Which of these 12 crystals that contain gallium reaches a formation energy of −1.1352 eV/atom within 0.0500 eV/atom? Running them in turn with SevenNet-l3i5 in SevenNet.

Known from earlier runs: the volume per atom of each candidate. See the table.

| candidate | volume per atom (Å³) |
|---|---|
| TiGa3N4 (Pm-3m) | 9.85 |
| GaAlAs2 (P3m1) | 23.69 |
| ScAl2Ga2N5 (R3m) | 11.91 |
| GaInSbP (R3m) | 28.22 |
| GaAlAs2 (Pmn2_1) | 23.73 |
| Ga4Sb3N (P-43m) | 23.54 |
| Y2AlGaN4 (Pm) | 14.87 |
| ScGaO3 (R32) | 11.02 |
| GaAuSeS (R3m) | 19.37 |
| ScGa3N4 (Pm-3m) | 10.38 |
| Ga4InSb5 (R3m) | 31.12 |
| Al10Ga2C3 (C2) | 19.46 |

Earlier results on crystals that contain gallium: volume per atom and formation energy mostly rise together. A larger volume per atom usually means a higher formation energy. This guides which candidate to try.

1. First calculation, GaAlAs2 (Pmn2_1): −0.4274 eV/atom.
2. Over target, so smaller volume per atom next. Candidate Y2AlGaN4, volume per atom 14.87 Å³. Result: −1.1072 eV/atom.

So this crystal meets the target of −1.1352 eV/atom. Search finished after two runs.